## Reaching a target density in ZrHf2Se5S (P3m1) by adjusting the strain along [0001] under uniaxial stress

This section asks what strain along [0001] under uniaxial stress brings the density of ZrHf2Se5S (P3m1) to 6.320 g/cm³. A tolerance of 0.004 g/cm³ applies, and the calculations use rVV10 in the unnamed code. No settings other than -0.5, 0, +0.5 and +1 % can be run.

The search begins at 0 %, which yields 6.370 g/cm³. Because stretching a crystal usually lowers its density, the search can respond to a value that is too high in a definite way. It continues with +0.5 %. That run gives 6.345 g/cm³. Fitting a straight line through the last two runs suggests about +1.00 %. At +1 %, the nearest available setting, the value is 6.318 g/cm³. This meets the target of 6.320 g/cm³ within the tolerance. Three runs were needed in total.